Maximum atomic spin moment among crystals of space group I4/mmm

We search 10 crystals of space group I4/mmm for a maximum atomic spin moment of 1.82 μB, within 0.09 μB, calculating one candidate at a time with PBEsol in CP2K 2026.2.

For each candidate, the volume per atom from earlier calculations is given in the table.

```
candidate,volume per atom (Å³)
SrMnBi2,29.859
Co,10.652
SrCr2As2,19.887
Sr2CrO4,12.843
BaMnSb2,30.271
Mn3Al,12.085
Rb2MnF4,17.752
Ba4TiTa2FeO12,13.363
ScMn5Sn2C2,13.731
BaCrSb2,29.967
```

Among crystals of space group I4/mmm, a larger volume per atom has mostly gone with a larger maximum atomic spin moment in earlier results, and the search uses this as a guide.

1. The search begins with SrMnBi2. Its maximum atomic spin moment is 4.36 μB.
2. Being above the target, this calls for a smaller volume per atom. Co, at 10.652 Å³, gives 1.76 μB.

This crystal satisfies the tolerance and is the one looked for, and the search concludes after two runs.